# Reaching a target band gap in Sr2ScTaO6 (Pmm2) by adjusting the strain along [100] under uniaxial stress

The question is at which strain along [100] under uniaxial stress the band gap of Sr2ScTaO6 (Pmm2) reaches 1.57 eV, within 0.01 eV. Calculations with PBE in VASP 6.6.1 are used to answer it. The accessible settings are limited to 0, +0.5, +1 and +1.5 %.

The first setting tried is +1.5 %. It gives 1.46 eV. The opening run, at an outermost setting, returned a value below the target. All remaining candidates lie on one side of it. The search continues with +0.5 %, which gives 1.54 eV. A linear estimate from the last two results points to about +0.12 %. The closest setting that can be used is 0 %. It yields 1.58 eV. This lies within the tolerance of the target, and the search ends.

Table 1 gathers the runs described in this section. Each row corresponds to one run, in the order performed.

\begin{tabular}{lr}
\hline
strain (\%) & band gap (eV) \\
\hline
1.5 & 1.46 \\
0.5 & 1.54 \\
0 & 1.58 \\
\hline
\end{tabular}